**Finding the shear strain between [001] and [110] that gives LaAlO3 (cubic perovskite) a target minimum direct gap**

The target is a minimum direct gap of 5.25 eV for LaAlO3 (cubic perovskite), with a tolerance of 0.01 eV, and the setting to be varied is the shear strain between [001] and [110]. The calculations are done with HSE06@PBE in GPAW. Before these calculations, the structures were relaxed with a different method, PBE. For this question, the available settings are 0, +1.12, +2.25 and +3.38 %. Runs at any setting in between cannot be made.

The initial run is made at +1.12 % and gives 5.27 eV. The result so far is too high, but with only one point the direction of change is not yet known. A second run at +3.38 % gives 5.16 eV. The target is enclosed by the runs at +1.12 % and +3.38 %. A calculation at +2.25 %, which lies between them, gives 5.22 eV. The search ends without a setting that meets the target of 5.25 eV. It lies between the results of +1.12 % and +2.25 %, two neighbouring settings, and neither is close enough. The nearer one is +1.12 %, which gives 5.27 eV. Joining the two results by a straight line, one would expect to reach the target at about +1.6 %.